Which of 11 crystals of space group P3m1 that contain carbon has an effective electron mass of 0.30 mₑ, within 0.02 mₑ? We calculate the effective electron mass one candidate at a time with PBE in the unnamed plane-wave code. We already have the band gap for all candidates from earlier calculations. Here they are:

```
candidate  band gap (eV)
Cs3KPt2C4           1.18
MgZrSeC             1.00
Zr2Si3C5            0.79
CsK3Pt2C4           1.04
ZrCdSeC             0.93
Si4GeC5             1.48
ZrZnSeC             0.63
ZrSi3C4             0.87
TiSi3C4             1.02
Hf2Si3C5            1.03
Si5GeC6             1.76
```

For crystals of space group P3m1 that contain carbon, earlier calculations suggest that the band gap and the effective electron mass tend to move in opposite directions: a larger band gap mostly means a smaller effective electron mass. That guides which candidate to try. Our first calculation is for ZrSi3C4 and gives 0.67 mₑ. Being too high, this points towards a larger band gap. The candidate MgZrSeC, with a band gap of 1.00 eV, gives 0.99 mₑ. With MgZrSeC, the result went the wrong way despite the rule of thumb. The band gap is not the whole story, but we continue. Being too high, this points towards a larger band gap. The candidate CsK3Pt2C4, with a band gap of 1.04 eV, gives 0.31 mₑ. That fits the target of 0.30 mₑ, so this crystal is the answer.